At which biaxial strain in the (0001) plane does AlBN2 (P3m1) have a density of 3.44 g/cm³, to within 0.01 g/cm³? We address this with LDA calculations in SIESTA. The set of possible settings was limited to -0.75, 0, +0.75 and +1.5 %.

Run one is at 0 %, with a result of 3.40 g/cm³.

The value obtained so far is too low. Since stretching a crystal usually lowers its density, the search moves to -0.75 %. This run gives 3.44 g/cm³. The result falls within the tolerance. In total, the search took two runs.